Candidates are drawn from 10 crystals that contain zinc, and for each in turn the mean nearest-neighbour distance is calculated with r2SCAN in VASP. The aim is a value of 2.45 Å, within 0.03 Å.

Each candidate's mean atomic mass, known beforehand, is given in the table below.

\begin{tabular}{lrr}
\hline
candidate & structure & mean atomic mass (u) \\
\hline
Cu2ZnSnSe4 & Pmm2 & 78 \\
Mg3ZnO4 & Pmmm & 25 \\
MgZnCdHgTe4 & Aem2 & 114 \\
ZnPb4Te5 & C2/m & 153 \\
ScZn3B & Pm-3m & 50 \\
ZnSiO3 & R3m & 28 \\
Zn5SnTe6 & P3m1 & 101 \\
ZnAg3 & Cu3Au type & 97 \\
Zn5Te2Se3 & Imm2 & 82 \\
Mg7Zn2CdSe4S6 & P1 & 46 \\
\hline
\end{tabular}

Among crystals that contain zinc, a higher mean atomic mass has mostly gone with a larger mean nearest-neighbour distance in earlier results, and the choice is guided by this.

For Zn5Te2Se3, the first candidate, the mean nearest-neighbour distance comes out at 2.49 Å. The value lies above the target, so Cu2ZnSnSe4, whose mean atomic mass of 78 u is lower, is calculated next, giving 2.43 Å. This crystal meets the target within the tolerance and is the one sought, found after two runs.